# Selecting a crystal by volume per atom among crystals that contain selenium

Among 11 crystals that contain selenium, a crystal with a volume per atom of 30.34 Å³, within 0.30 Å³, is sought. Each volume per atom comes from a PET-OMat-S calculation in UPET 0.3.1, done one candidate after another. The table lists the mean atomic mass of each candidate, which is already known.

```json
[
  {"candidate": "ZrHfSe4", "structure": "P4/mmm", "mean atomic mass (u)": 97.60},
  {"candidate": "FeCu3Se2S2", "structure": "Cmm2", "mean atomic mass (u)": 58.57},
  {"candidate": "CdAg2GeSe4", "structure": "I-42m", "mean atomic mass (u)": 89.58},
  {"candidate": "GaInCu2Se4", "structure": "I-4", "mean atomic mass (u)": 78.44},
  {"candidate": "Hg5TeSe2S2", "structure": "C222", "mean atomic mass (u)": 135.26},
  {"candidate": "Ag2HgSnSe2S2", "structure": "Fmm2", "mean atomic mass (u)": 94.64},
  {"candidate": "Hg2SeS", "structure": "R3m", "mean atomic mass (u)": 128.05},
  {"candidate": "MnCuSe2", "structure": "P3m1", "mean atomic mass (u)": 69.11},
  {"candidate": "MgZnSe2", "structure": "Pmn2_1", "mean atomic mass (u)": 61.91},
  {"candidate": "Mg8SeS7", "structure": "P3m1", "mean atomic mass (u)": 31.11},
  {"candidate": "Zn2CdSe2S", "structure": "P3m1", "mean atomic mass (u)": 72.20}
]
```

For crystals that contain selenium, earlier results indicate that the volume per atom is mostly larger where the mean atomic mass is higher, which informs the choice of candidate.

For the first candidate, ZrHfSe4, the result is 23.78 Å³. Hg5TeSe2S2 follows, as its mean atomic mass of 135.26 u is higher and the last result was too low. The result is 30.39 Å³. This matches the target of 30.34 Å³ within the tolerance, and after two runs the crystal sought has been found.